# Setting the in-plane stress of TaNbAsP (Imm2) through the choice of biaxial strain in the (001) plane

For TaNbAsP (Imm2), which biaxial strain in the (001) plane brings the in-plane stress to -6.621 GPa, within 0.700 GPa? Each trial is a PBE calculation in GPAW. The available settings are -2, -1, +1 and +2 %. There are no runs at any other setting.

At +2 %, the result is 6.530 GPa.
The value so far is too high. Since more stretching needs more tensile stress, the next setting to try is +1 %, on the side that this points to. It gives 3.358 GPa.
On a straight line through the last two results, the target sits at about -2.1 %. At -2 %, the nearest setting, we get -6.974 GPa.
Inside the tolerance. The search finishes after three runs.